Target: a maximum zone-centre vibration frequency of 803.9 cm⁻¹ for TiO2 (I4_1/amd), within 4.0 cm⁻¹. Setting varied: share of Ti replaced by Sn. Method: HSE06 in the unnamed code. For this question, the choice is limited to 0, 25, 50, 75 and 100 %, since those are the only settings at which runs are possible.

The first run, at 50 %, gives 830.1 cm⁻¹. The value is above the target. With only one point we cannot tell the direction, so we try 75 %, which gives 802.9 cm⁻¹. This falls inside the tolerance, so no further runs are needed. In total the search took two runs. By interpolation between the runs, the value would hit 803.9 cm⁻¹ exactly at roughly 74.1 %.